Density across crystals of space group P3m1

Search among 10 crystals of space group P3m1 for one with a density of 7.4 g/cm³, with a tolerance of 0.2 g/cm³. The density of each candidate is calculated in turn, with SevenNet-0 in SevenNet. Below, each candidate with its mean atomic mass, which is known beforehand.

| candidate | mean atomic mass (u) |
|---|---|
| HgZnTe2 | 130 |
| AlB3Sb2N2 | 41 |
| AlB2SbP2 | 39 |
| Zr4Hf2P5C | 74 |
| Co3NiPt | 86 |
| Hg3TeS2 | 132 |
| Mg2HgTe2Se | 97 |
| GaInBAs3 | 70 |
| Ti2CuAg | 67 |
| NiPtAsI | 114 |

Within crystals of space group P3m1, earlier results mostly pair a higher mean atomic mass with a higher density. The selection follows this.

First candidate: AlB2SbP2, with a density of 3.8 g/cm³. Below target, so the next pick is Mg2HgTe2Se, whose mean atomic mass, 97 u, is higher. Result: 4.9 g/cm³. With the value too low, Hg3TeS2 comes next for its higher mean atomic mass of 132 u, and it gives 7.3 g/cm³. That matches the target within tolerance, and the search ends with this crystal.